The density of states near the Fermi level across crystals that contain vanadium and the search for a chosen value

Among 15 crystals that contain vanadium, the search is for a crystal with a density of states near the Fermi level of 1.50 states/eV per atom, within 0.04 states/eV per atom, and the candidates are taken one by one and calculated with PBEsol using VASP 6.6.1. The mean nearest-neighbour distance of each candidate, known from earlier calculations, is listed in the following table.

```
candidate     structure  mean nearest-neighbour distance (Å)
NbVN               P3m1                               2.0451
VRh2Sn          Heusler                               2.6958
HfVO4              Cmmm                               1.9508
TiV            I4_1/amd                               2.6643
VGe2B               R3m                               2.2701
VH2            fluorite                               1.8035
TiTaVC3            I4mm                               2.0882
V3Pt2Re3          P-6m2                               2.6368
ZrTiVSi3           Amm2                               2.6075
Hf2Ti2VN5        I4/mmm                               2.0739
LuVMo2             P2/m                               2.6467
LiVO2            P4/mmm                               1.9281
TiTa4VC4           C2/m                               2.1379
VCuSeO             Pmm2                               2.0428
VNi2Ir3SiGe2         Pm                               2.3618
```

For crystals that contain vanadium, earlier results indicate that a larger mean nearest-neighbour distance mostly comes with a higher density of states near the Fermi level. This relation is used to direct the search. Starting with LiVO2, the calculation gives a density of states near the Fermi level of 0.58 states/eV per atom. This falls short of the target, and the search therefore turns to a crystal with a larger mean nearest-neighbour distance, namely V3Pt2Re3 (2.6368 Å). Its result is 1.18 states/eV per atom. With the value too low, the next choice is VRh2Sn, which has a larger mean nearest-neighbour distance of 2.6958 Å and gives 1.48 states/eV per atom. It follows that this is the crystal being looked for, found after three runs.